## Which of the bismuth-doped crystals that contain germanium has the wanted substitution energy?

This search looks among 11 bismuth-doped crystals that contain germanium for a substitution energy of 1.44 eV within 0.10 eV. Candidates are taken one by one, and each is calculated with PET-OMat-S in UPET 0.3.1. From earlier calculations we already know the distance to the site's neighbours of every candidate, as the following table shows.

| candidate | crystal structure | defect | mean distance to neighbours (Å) |
|---|---|---|---|
| Si4Ge5Sn | Cm | Bi-doped, cell of 30 atoms | 2.751 |
| Si2Ge9Sn | P3m1 | Bi-doped, cell of 48 atoms | 2.732 |
| GeS | R3m | Bi-doped, −3% biaxial strain in the (0001) plane, cell of 32 atoms | 2.745 |
| Si3Ge3N8 | P-6 | Bi-doped, cell of 28 atoms | 2.139 |
| Ge2Sn | P-3m1 | Bi-doped, cell of 24 atoms | 2.866 |
| Ge2Sn4Te3Se3 | Pm | Bi-doped, cell of 24 atoms | 3.098 |
| SiGe | R3m | Bi-doped, cell of 30 atoms | 2.682 |
| Zr3Ti3SiGe2 | P-62m | Bi-doped, cell of 54 atoms | 2.921 |
| SiGe2Sn | P3m1 | Bi-doped, cell of 32 atoms | 2.752 |
| Sc2Ge2O7 | C2/m | Bi-doped, cell of 33 atoms | 2.124 |
| Cd2GeSnO6 | R3 | Bi-doped, cell of 40 atoms | 2.209 |

We can use a trend from earlier results for bismuth-doped crystals that contain germanium: those with a larger distance to the site's neighbours mostly show a lower substitution energy.

Starting with Bi-doped Si3Ge3N8, we obtain 4.96 eV. Because the last result is too high, the next choice is Bi-doped Zr3Ti3SiGe2, a crystal with a larger distance to the site's neighbours (2.921 Å). It gives 1.43 eV. This crystal therefore meets the target of 1.44 eV, and the search is complete.